This section searches 10 crystals that contain nickel for a density of 8.1 g/cm³, with a tolerance of 0.3 g/cm³. Each candidate is calculated in turn with r2SCAN using VASP. The mean atomic mass of each candidate is already known and is listed below.

| candidate | structure | mean atomic mass (u) |
|---|---|---|
| Ni3PtSi4 | Pm | 60.4 |
| CoNiSi | half-Heusler | 48.6 |
| NiSi | P4/mmm | 43.4 |
| NiF3 | R-3c | 28.9 |
| Ni2Pd4Ge3 | Amm2 | 84.6 |
| NiRu5 | P-3m1 | 94.0 |
| SrNi2As2 | I4/mmm | 71.0 |
| NiTe | R3m | 93.1 |
| Hf2Ni | I4/mcm | 138.6 |
| Al8CoNi3 | Pm-3m | 37.6 |

The choice of candidates is guided by earlier results for crystals that contain nickel, in which a higher mean atomic mass mostly coincides with a higher density.

The search starts with CoNiSi, whose density comes out as 6.3 g/cm³. The result lies below the target. The search therefore moves to Ni3PtSi4, whose mean atomic mass is higher at 60.4 u, and obtains 7.9 g/cm³. With this result the search for a crystal matching 8.1 g/cm³ is complete.